Using GPAW with PBE0@PBE, we searched for the pressure that brought the minimum direct gap of Lu2Ge2O5 (P-3m1) to 2.41 eV, within a tolerance of 0.01 eV. All calculations used structures previously relaxed with PBE. Only the settings 0, 2, 4 and 8 GPa were available for the calculations.

At 2 GPa, the initial run resulted in 2.47 eV.

The result exceeded the target. Since one run could not indicate the direction, a further run followed at 8 GPa, which gave 2.31 eV.

A linear estimate from the last two runs placed the target near 4.2 GPa. The run at 4 GPa, the closest available setting, yielded 2.41 eV.

The result was accordingly accepted as matching the target of 2.41 eV, and the search was stopped.